## Screening films with (110) faces for a chosen electron affinity

In this section I try to find which of 12 films with (110) faces has an electron affinity of 4.30 eV to within 0.10 eV, calculating the electron affinity of one candidate after another with PBEsol in GPAW.

Earlier calculations provide the band gap of all the candidates, and these values are collected in the following table.

\begin{tabular}{lrrr}
\hline
candidate & crystal structure & film & band gap (eV) \\
\hline
KH(110) & rock salt & 7.9 Å & 2.53 \\
LiInSe2(110) & I-42d & 4.2 Å & 2.29 \\
RbInS2(110) & I-42d & 10.4 Å & 2.05 \\
AlN(110) & zinc blende & 20.1 Å & 2.67 \\
BaTe(110) & rock salt & 14.7 Å & 1.27 \\
ZrCoBi(110) & half-Heusler & 8.7 Å & 0.21 \\
Sn(110) & Ia-3 & 8.4 Å, H-capped & 0.17 \\
MgCdSe2(110) & Pmn2\_1 & 7.6 Å & 1.09 \\
GeS2(110) & I-42d & 9.8 Å & 1.96 \\
Cs3I2Br(110) & P4/mmm & 9.4 Å & 3.54 \\
Li2S(110) & antifluorite & 4.0 Å & 3.41 \\
K3Sb(110) & Fm-3m & 11.9 Å & 0.40 \\
\hline
\end{tabular}

Among films with (110) faces, previous results suggest that when the band gap is larger, the electron affinity is mostly smaller, so this relation was used to select candidates. Starting with KH(110), the electron affinity comes out as 0.88 eV. Because the last result is too low, Sn(110) was taken next, as its band gap of 0.17 eV is smaller, and the calculation gives 4.31 eV. This is close enough to the target of 4.30 eV, so this crystal is the one that was sought, found after two runs.